The task is to find which of 10 films that contain gallium has an ionisation energy of 5.92 eV, within 0.05 eV. The ionisation energy is calculated for one candidate at a time with LDA in SIESTA 5.4.2. The relaxation of the structures was carried out with PBEsol, before the calculations reported here. Earlier calculations give the band gap of each candidate, listed in the table below.

```
candidate         crystal structure    film  band gap (eV)
GaCuS2(11-20)                  P3m1   7.5 Å          1.181
LiGaGe(11-20)                P6_3mc   4.2 Å          0.209
Ga2Se3(010)                      Cc  17.5 Å          1.175
Ga2O3(100)                     C2/m   6.0 Å          2.135
MgAlGaO4(11-20)                 R3m   7.9 Å          2.460
Al3Ga2As3P2(010)                 Cm   4.0 Å          1.872
GaInSbN(11-20)                 P3m1   3.9 Å          1.384
AlGa4P5(11-20)                  R3m   5.8 Å          0.322
AlGaInSb3(010)                 Imm2   8.9 Å          0.628
GaIn2AsP2(11-20)               P3m1   6.2 Å          0.458
```

To choose the next candidate, the workflow relies on earlier results for films that contain gallium: in these, a larger band gap mostly comes with a higher ionisation energy.

1. We start with AlGaInSb3(010), which gives 4.70 eV.
2. Too low, so we choose a larger band gap. The next candidate is GaInSbN(11-20) (1.384 eV), which gives 5.02 eV.
3. The result is below the target. We move to a crystal with a larger band gap, Ga2O3(100) at 2.135 eV, and obtain 7.38 eV.
4. Drawing a straight line through the last two results, we expect the target near a band gap of 1.670 eV. The closest remaining candidate is Al3Ga2As3P2(010) at 1.872 eV, which gives 5.66 eV.

At this point the search has run out of useful candidates. Based on what we have computed and on the rule we followed, the wanted crystal should have its band gap somewhere between 1.872 eV and 2.135 eV. None of the remaining candidates does. The closest we came was Al3Ga2As3P2(010), with 5.66 eV.